The goal is an effective electron mass of 0.77 mₑ, within 0.02 mₑ, found among 8 crystals that contain gallium. The effective electron mass of each candidate is calculated in turn with LDA in CP2K 2026.2. The structures come from an earlier relaxation with HSE06.

We have the band gap for all candidates from earlier calculations. They are listed here.

```
candidate    structure  band gap (eV)
Zn2GaNO2        Cmc2_1           1.07
La2ScGaO6         C2/m           3.94
Ga4InP5            R3m           0.85
GaAlSb2          I-42d           0.63
Ga2In3P5         I-4m2           0.61
LaGa2Ag3O6        C2/m           0.92
La2GaAg3O6        C2/m           1.89
Al5Ga3As4P4         Cm           0.42
```

For crystals that contain gallium, the band gap and the effective electron mass have mostly risen together in earlier results. So we pick candidates with that in mind.

The first candidate is LaGa2Ag3O6. Its effective electron mass comes out at 0.38 mₑ. The last result sits below the target. Next comes La2GaAg3O6, with its larger band gap of 1.89 eV, and it gives 0.56 mₑ. That is too low, so next is a crystal with a larger band gap. This is La2ScGaO6, at 3.94 eV, and it gives 0.78 mₑ. This crystal meets the target, and we stop.